### Finding the pressure at which ScInN2 (R3m) reaches a target band gap

The aim is the pressure at which ScInN2 (R3m) has a band gap of 1.650 eV, to within 0.010 eV. Calculations use r2SCAN+rVV10 in VASP. The available settings are 0, 2.5, 5 and 10 GPa. No other setting can be run.

The search begins at 0 GPa, with a result of 1.584 eV. Since the first run already used an end setting and fell short, the remaining candidates all lie on one side of it. Of these, 5 GPa was tried next and gave 1.701 eV. A linear estimate puts the target at roughly 2.8 GPa, so the next run is at 2.5 GPa, the closest setting. It gives 1.644 eV. This is within the tolerance. The search is complete after three runs.